At which biaxial strain in the (110) plane does the strain normal to the plane of CdZnS2 (P-4m2) reach 1.24 %, within 0.10 %? You answer this with PBE calculations in VASP 6.6.1. Only the settings -1, -0.5, +0.5 and +1 % are available for runs.

The first run, at −0.5 %, gives 0.65 %. So far the result is too low. We know that a crystal that is stretched in a plane usually gets thinner across it. This tells us which side to search, and the next run uses −1 %, which gives 1.29 %. The value is within the tolerance, and the search ends after two runs.